**Picking one of the crystals that contain niobium by its mean nearest-neighbour distance**

The task was to find a crystal with a mean nearest-neighbour distance of 2.03 Å, within 0.02 Å, among 10 crystals that contain niobium. Calculations used PBE in VASP, one crystal after another.

For each candidate, the mean atomic mass was known in advance. The table gives it.

```
candidate          mean atomic mass (u)
TaNbRe2Si8 (P-1)                  72.58
ZrNb2C (P6_3/mmc)                 72.26
ZrHfNbNiSi4 (Pm)                  66.71
NbO2 (rutile)                     41.63
Ta2Nb2WC5 (Imm2)                  79.16
Ta5NbC2N4 (Imm2)                  89.81
TaNbBi2 (Imm2)                   172.95
HfNbPb2O6 (Pmm2)                  78.18
Nb2O5 (I4/mmm)                    37.97
TiTaNbC3 (P-3m1)                  59.63
```

Earlier results for crystals that contain niobium showed a pattern. Those with a higher mean atomic mass mostly had a larger mean nearest-neighbour distance. This guided the choice.

1. The search began with TaNbRe2Si8, which gave 2.63 Å.
2. Above the target. A crystal with a lower mean atomic mass was needed. We took Nb2O5 (37.97 u), which gave 1.92 Å.
3. Fitting a straight line to the last two results gave a mean atomic mass of about 43.33 u. The next run was on NbO2, with 41.63 u. The value was 2.03 Å.

This crystal met the target of 2.03 Å. The search ended.